The goal is the biaxial strain in the (100) plane that brings the minimum direct gap of HfO2 (P4_2/nmc) to 7.69 eV, with a tolerance of 0.03 eV. The runs use GLLB-SC in GPAW 26.7.0. Before these calculations, we relax all crystal structures with PBEsol. For this question, the workflow performs runs at -3.6, -2.4, -1.2 and 0 % and at no intermediate setting.

The first run, at 0 %, gives 7.87 eV.

An extreme setting gives the first value, and that value is too high. The search therefore continues on the one remaining side with -2.4 %, which returns 7.68 eV.

This value falls within the tolerance, and the search concludes.